The aim is a formation energy of -0.649 eV/atom (within 0.030 eV/atom) among 9 crystals that contain germanium. PBEsol calculations in Quantum ESPRESSO treat one candidate at a time. Previously calculated values of the volume per atom for all candidates are collected in the table that follows.

| candidate | structure | volume per atom (Å³) |
|---|---|---|
| TiSiGe | F222 | 14.63 |
| Si3Ge3N8 | Cc | 11.47 |
| Mg2SiGeP4 | I-4 | 21.28 |
| PdPt2RuGe4 | Pm | 15.69 |
| Co2Pt2Si3Ge | Pm | 13.32 |
| Si2Ge3Sn3 | P3m1 | 26.16 |
| TiSi2GeN4O2 | P1 | 13.51 |
| Si2Ge5C | P3m1 | 19.10 |
| ZrHfSiGe | Pmm2 | 17.94 |

Guided by earlier results for crystals that contain germanium, in which a larger volume per atom mostly accompanies a higher formation energy, the search picks candidates accordingly.

For Si2Ge5C, the first candidate, the calculated formation energy is 0.334 eV/atom. A smaller volume per atom is needed, and Si3Ge3N8 (11.47 Å³) is calculated next, returning -0.706 eV/atom. A straight line through the last two results puts the target at a volume per atom of about 11.89 Å³. Closest among those left is Co2Pt2Si3Ge (13.32 Å³), which gives -0.636 eV/atom. The result matches the target of -0.649 eV/atom, so this crystal is the one sought.